# Screening films that contain indium for a given surface energy

This section searches 11 films that contain indium for a surface energy of 0.515 J/m², with a tolerance of 0.010 J/m². The surface energy of each candidate is computed in turn with UPET 0.3.1 at the PET-MAD-S 1.6 level. The table below lists the mean nearest-neighbour distance of each candidate, taken from earlier calculations.

| candidate | crystal structure | film | mean nearest-neighbour distance (Å) |
|---|---|---|---|
| GaIn2Sb2As(010) | Imm2 | 8.6 Å | 2.78 |
| In2Hg(100) | I4/mmm | 5.1 Å | 3.15 |
| Mg3ZnIn2(010) | P-62m | 14.9 Å | 2.95 |
| In3SbAsP(010) | Imm2 | 6.5 Å | 2.63 |
| Ga3In2As5(100) | I-4m2 | 4.1 Å | 2.45 |
| In3SbP2(11-20) | P3m1 | 8.6 Å | 2.58 |
| GaIn2Sb3(010) | Imm2 | 20.3 Å | 2.72 |
| AlGa2InP4(010) | Cm | 9.8 Å | 2.36 |
| InAg(11-20) | WC type | 11.1 Å | 2.85 |
| InTl(10-10) | R-3m | 4.0 Å | 3.06 |
| In4AsP3(11-20) | P3m1 | 8.4 Å | 2.53 |

Among films that contain indium, a larger mean nearest-neighbour distance has mostly gone together with a lower surface energy in earlier results, and the choice was made accordingly.

Starting with In3SbP2(11-20), the calculated surface energy is 0.536 J/m². The value is above the target, and In3SbAsP(010), with a larger mean nearest-neighbour distance of 2.63 Å, is tried next. It gives 0.589 J/m². This result for In3SbAsP(010) does not follow the rule of thumb, as it is further from the target. Other factors besides mean nearest-neighbour distance must matter. Since the value is too high, the next candidate should have a larger mean nearest-neighbour distance. InAg(11-20) (2.85 Å) is chosen and gives 0.511 J/m². The result matches the target of 0.515 J/m², so this is the crystal sought. The search took three runs.